**Tuning the maximum zone-centre phonon frequency without LO shift of HfNbCN (P4/mmm) by biaxial strain in the (001) plane**

This entry tracks a search for the biaxial strain in the (001) plane that brings the maximum zone-centre phonon frequency without LO shift of HfNbCN (P4/mmm) to 482 cm⁻¹, within 2 cm⁻¹, using SevenNet-0 calculations in SevenNet. Calculations are available only at the following settings: 0, +0.5, +1 and +1.5 %.

At 0 %, the starting point, the result is 449 cm⁻¹. The first run sat at one end of the available settings and its value came out too low. That leaves only the settings on one side, so the next run uses +0.5 %, which gives 461 cm⁻¹. From the last two runs, a linear estimate places the target at about +1.38 %. At +1.5 %, the closest available setting, the result is 482 cm⁻¹. This is within the tolerance of the target, so the search stops here after three runs.